We want the minimum optical phonon frequency of AlAs (zinc blende) to come to 358.46 cm⁻¹, within 0.40 cm⁻¹, and ask which strain along [110] under uniaxial stress achieves this. The answer comes from r2SCAN calculations in the unnamed plane-wave code. We can carry out runs at -3, -1.5, +1.5 and +3 % and at no other settings.

Starting at -3 %, we find 359.34 cm⁻¹.

Starting at an end of the range gave a value that was too high. That leaves a single direction to search in, and the next choice is +1.5 %. It yields 352.21 cm⁻¹.

The target lies between the results at -3 % and +1.5 %, so we try -1.5 %, which lies between them. It gives 358.33 cm⁻¹.

The search is finished, since this value is close enough to 358.46 cm⁻¹. It took three runs.

For exactly 358.46 cm⁻¹, interpolation between the runs suggests a setting of about -1.69 %.